### Identifying a crystal with a prescribed change in volume per atom among bismuth-doped crystals

We searched among 11 bismuth-doped crystals for one with a change in volume per atom of 5.607 %, within 0.200 %, calculating the change in volume per atom with r2SCAN in VASP for one candidate at a time. The table below lists the distance to the site's neighbours of each candidate, as known from earlier calculations.

| candidate | crystal structure | defect | mean distance to neighbours (Å) |
|---|---|---|---|
| TaPbS2 | P6_3/mmc | Bi-doped, cell of 32 atoms | 2.9098 |
| TiSnO3 | P4mm | Bi-doped, cell of 30 atoms | 2.3682 |
| Cd4Se3S | P3m1 | Bi-doped, cell of 32 atoms | 2.8258 |
| Si4GeC | P3m1 | Bi-doped, cell of 24 atoms | 2.3273 |
| MgCdTe2 | P3m1 | Bi-doped, cell of 36 atoms | 2.8681 |
| MgZn3O4 | P3m1 | Bi-doped, cell of 32 atoms | 2.2258 |
| CdSnAs2 | I-42d | Bi-doped, cell of 32 atoms | 2.7804 |
| Ge2TeSe | P3m1 | Bi-doped, cell of 36 atoms | 3.0881 |
| PtSn | NiAs type | Bi-doped, cell of 32 atoms | 2.8278 |
| SiGe5N8 | R-3m | Bi-doped, cell of 28 atoms | 2.1201 |
| PdIrGe | P4/nmm | Bi-doped, cell of 24 atoms | 2.6747 |

Earlier results for bismuth-doped crystals show that those with a larger distance to the site's neighbours mostly have a smaller change in volume per atom, and this trend guided the choice among the candidates. The first candidate, Bi-doped PdIrGe, gives a change in volume per atom of 2.916 %. This is below the target, so we turned to a crystal with a smaller distance to the site's neighbours, namely Bi-doped MgZn3O4 (2.2258 Å), which gives 4.772 %. As the value lies below the target, the search continued with Bi-doped SiGe5N8, which has a smaller distance to the site's neighbours of 2.1201 Å and gives 5.613 %. This crystal is therefore the one sought, and the search ended after three runs.